# Selecting among crystals with the zinc-blende structure by longitudinal speed of sound

The candidates are 12 crystals with the zinc-blende structure, and the target is a longitudinal speed of sound of 3.24 km/s, within 0.30 km/s. Calculations with PBE in GPAW treat them one at a time. Earlier calculations give the volume per atom of each candidate, listed in the table below.

| candidate | volume per atom (Å³) |
|---|---|
| MgTe | 34.360 |
| ZnO | 12.322 |
| SiC | 10.550 |
| InSb | 36.083 |
| GaP | 21.298 |
| CuCl | 20.129 |
| AlN | 10.739 |
| CuS | 17.915 |
| GeC | 12.297 |
| InP | 26.288 |
| WC | 12.953 |
| ZnTe | 29.317 |

For crystals with the zinc-blende structure, earlier results link a larger volume per atom with a lower longitudinal speed of sound in most cases, which indicates where to look next.

For AlN, the first candidate, the result is 10.54 km/s. Since the result exceeds the target, the next choice is MgTe, whose volume per atom of 34.360 Å³ is larger. It yields 3.73 km/s. Following a straight line through the two latest results, the target lies at a volume per atom near 36.060 Å³, so InSb (36.083 Å³), the nearest remaining candidate, is tried and gives 3.40 km/s. This is the crystal that matches 3.24 km/s, found after three runs.